Using r2SCAN in VASP 6.6.1, runs on ZrNbV2Si4 (Pmm2) are made at several values of pressure until the mean nearest-neighbour distance comes to 2.4992 Å, within 0.0020 Å. No settings other than 0, 4, 8 and 12 GPa could be computed in this series.

At 8 GPa, the result was 2.4857 Å. It is known that pressure usually brings the atoms closer together. As the present value is too low, the search moved to 0 GPa, which gave 2.5145 Å. The last two results, joined by a straight line, indicate roughly 4.2 GPa. At 4 GPa, the closest setting, the result was 2.4994 Å. The result agrees with the target of 2.4992 Å within the tolerance, so no further runs are needed. The search took three runs.